I look for the biaxial strain in the (0001) plane that gives YBe2N2Cl (P-6m2) a minimum direct gap of 1.129 eV, within 0.020 eV. Method: PBEsol, run in GPAW. Before computing the values, I relaxed the structures with PBE. Only -1.6, -0.8, 0, +0.8 and +1.6 % can be computed, so I stay with those.

I start at −0.8 %. It gives 1.245 eV.

The result is too high. With only one point I do not know which way to move, so I run +0.8 %: 1.493 eV.

A straight line through the last two runs reaches the target at about −1.55 %. The nearest setting available is −1.6 %, which gives 1.133 eV.

This is close enough to 1.129 eV. The search ends after three runs.

Below are all runs, in the order in which I ran them.

| strain (%) | minimum direct gap (eV) |
|---|---|
| −0.8 | 1.245 |
| 0.8 | 1.493 |
| −1.6 | 1.133 |